Finding the shear strain between [1-100] and [11-20] that gives AlCuAg (P3m1) a set mean nearest-neighbour distance

For AlCuAg (P3m1), we search for the shear strain between [1-100] and [11-20] that brings the mean nearest-neighbour distance to 2.5905 Å. A result within 0.0010 Å counts as a match. The method is PBEsol, and the program is VASP. Only the following settings are possible for the runs: 0, +2.25, +4.5 and +6.75 %.

At +6.75 %, the first run gives 2.5760 Å.

The search started at one end of the range, and the result was too low. That leaves only the settings on one side. I chose +2.25 % for the next run. The result was 2.5902 Å. This result is within the tolerance. The search took two runs in total.